The aim is to find the strain along [110] under uniaxial stress at which Mg2SeS (P4/mmm) has a uniaxial stress of 1.4 GPa, to within 0.2 GPa. Each run uses MACE-MPA-0 in MACE 0.3.16. Runs can be performed at -1.5, -0.75, +0.75 and +1.5 % and at no other settings.

Run one is made at -1.5 % and gives -1.7 GPa. So far the result is too low. It is known that more stretching needs more tensile stress. The search therefore moves to -0.75 %, which gives -0.8 GPa. A straight line through the last two runs reaches the target at about +1.08 %. The nearest available setting is +0.75 %, which gives 0.8 GPa. By a linear estimate from the two most recent runs, the target lies at about +1.31 %. At +1.5 %, the nearest available setting, the result is 1.5 GPa. With 1.5 GPa at +1.5 %, the requirement is satisfied. In total, four runs were made.